## Screening crystals that contain boron for a crystal with a given formation energy

Among 16 crystals that contain boron, we look for one with a formation energy of -2.47 eV/atom, to within 0.10 eV/atom. Calculations use PBE in VASP 6.6.1, one candidate per run. From earlier calculations, the mean nearest-neighbour distance of each candidate is already known:

| candidate | mean nearest-neighbour distance (Å) |
|---|---|
| ZrCdB2O6 (R-3) | 1.5582 |
| ScB3N4 (Cm) | 1.5561 |
| YBO3 (R-3c) | 1.8635 |
| Al3GaB2N6 (P31m) | 1.7151 |
| YSc3BN5 (R3m) | 2.1952 |
| CeB2C2 (P4/mbm) | 1.7767 |
| B5P4N (R3m) | 1.8502 |
| TaMoB2 (R-3m) | 2.2511 |
| Sc3B5As8 (Pm) | 2.1328 |
| Al2InBP4 (Pm) | 2.2294 |
| Al2B4P5N (Cm) | 1.8741 |
| AlB5Sb6 (P3m1) | 2.3166 |
| AlGaB2N4 (Pm) | 1.6534 |
| MgZrB2O6 (R-3) | 1.5376 |
| CrCoNi2B4 (Pm) | 1.9636 |
| Ga2In3BN6 (P3m1) | 1.9288 |

Earlier results for crystals that contain boron show that those with a larger mean nearest-neighbour distance mostly have a higher formation energy. We use this to guide the choice.

Candidate one: B5P4N. Result: -0.29 eV/atom. The last value is too high. A smaller mean nearest-neighbour distance points to MgZrB2O6, at 1.5376 Å, which gives -2.82 eV/atom. Drawing a straight line through the two latest results gives a mean nearest-neighbour distance of about 1.5808 Å. We take ZrCdB2O6, at 1.5582 Å the closest of those left, and get -2.49 eV/atom. The result is close enough to -2.47 eV/atom, so we have found the crystal we were after.